### Locating the target change in volume per atom in a screen of point defects in crystals that contain nitrogen

Using r2SCAN in VASP, we calculate the change in volume per atom of 14 point defects in crystals that contain nitrogen one by one until one reaches 2.2 % within 0.3 %. Earlier calculations have already provided the distance to the site's neighbours of every candidate:

```
candidate  crystal structure                      defect  mean distance to neighbours (Å)
Nb3MoN4                P-6m2                     6.25% C                           2.1936
Ta2NbN3                 Amm2                     16.7% O                           2.2512
ZrN                rock salt   P-doped, cell of 32 atoms                           2.4481
ScAlInN3                P3m1  Zn-doped, cell of 36 atoms                           2.0081
ZrTiN2                  R-3m  Pb-doped, cell of 28 atoms                           2.4339
Y3Sc4N7                  R3m                    16.7% Hf                           2.2555
WMoN2                 Pmc2_1                      25% Ta                           2.1945
ScAlN2                  P3m1  Se-doped, cell of 36 atoms                           2.5163
Zr3Si3N8                  R3  Ge-doped, cell of 28 atoms                           2.3792
ZrMoN2                   P-6                    16.7% Pb                           2.4207
YSc5N6                  Pmmm  Hf-doped, cell of 24 atoms                           2.2238
HfTiN2                  Pmmn   W-doped, cell of 32 atoms                           2.2287
CaN2                  I4/mmm                     6.25% C                           1.2055
In5As2P2N                R3m                      25% Se                           2.7266
```

For point defects in crystals that contain nitrogen, earlier results link a larger distance to the site's neighbours mostly to a larger change in volume per atom. The next candidate is chosen accordingly.

Run 1, P-doped ZrN: 3.3 %.

Too high. We move to a smaller distance to the site's neighbours and take Y3Sc4N7 with 16.7% Hf (2.2555 Å), which gives -2.0 %.

Linear estimate from the last two results: distance to the site's neighbours about 2.4081 Å. Nearest remaining: ZrMoN2 with 16.7% Pb, with 2.4207 Å, giving 2.3 %.

This crystal is therefore the one looked for. Search complete after three runs.